# Matching a prescribed minimum direct gap within a set of crystals of space group P3m1

Among 13 crystals of space group P3m1, we search for one with a minimum direct gap of 1.584 eV within 0.200 eV. Candidates are computed one by one using rSCAN in GPAW. The structures used here come from relaxations with r2SCAN. The mean atomic mass of each candidate is already known and listed below.

```
candidate   mean atomic mass (u)
Pb2SeS                       131
Al5GaN6                       24
Al3AsP2                       36
Si3Ge                         39
GaIn5As3P3                    80
Al3BiSbAs                     81
GeC5                          22
Al2GaInN4                     37
YAgTe2                       113
GaIn2AsP2                     73
AlInAsP                       62
Al3GaB2N6                     21
Al2InAs3                      66
```

The choice of candidates relies on a trend from earlier results for crystals of space group P3m1: a higher mean atomic mass mostly goes with a smaller minimum direct gap.

Starting with Al5GaN6 yields 4.190 eV. Since the value is too high, GaIn5As3P3 is tried next, having a higher mean atomic mass of 80 u. It yields 0.349 eV. From a straight line through the two latest points, the target lies near a mean atomic mass of 62 u. We calculate AlInAsP, at 62 u, and obtain 1.658 eV. With this, the crystal sought is found after three runs.